This memo records a search for the pressure at which ZnPt2Sn (F-43m) has a mean nearest-neighbour distance of 2.72 Å, within 0.01 Å, using PET-OMAD-S in UPET 0.3.1. The accessible settings are limited to 0, 4, 8, 12 and 16 GPa.

At 0 GPa, the first result is 2.76 Å. The current value is too high. Since pressure usually brings the atoms closer together, the next run uses 4 GPa. It gives 2.74 Å.

The last two runs, joined by a straight line, give an estimate of about 8.0 GPa. The next run is at 8 GPa, the nearest setting available, and gives 2.72 Å. This is within tolerance of the target, and the search ends.